Calculations with PBE in the unnamed code are used to find the pressure at which the static permittivity of SrMgH4 (Cmc2_1) comes to 12.6, within 0.1. Calculations can be run only at the settings 0, 2, 4 and 6 GPa, so the answer has to be taken from among these values.

The first run, at 0 GPa, gives 13.2. The search began at the edge of the available settings, where the result came out too high. This leaves one direction open, and the run with 2 GPa gives 12.6. The result lies within the tolerance, and the search stops here.